**Tuning the band gap of ZnCdCl4 (single layer) by varying the biaxial strain in its plane**

At which biaxial strain in its plane does the band gap of ZnCdCl4 (single layer) come to 3.91 eV, within 0.01 eV? This is found out here by a series of calculations with PBE, carried out in VASP. Runs are restricted to a fixed set of settings, namely 0, +0.5, +1 and +2 %.

The search is started at 0 %, where 4.02 eV is obtained.

The search was started at an extreme setting, and the result came out too high. Only one direction is left open. With +1 %, the next run yields 3.97 eV.

From the last two runs, a straight line gives about +2.20 % for the target. The closest available setting, +2 %, is chosen, and 3.91 eV is found.

The required accuracy has been reached, and the search is finished with three runs.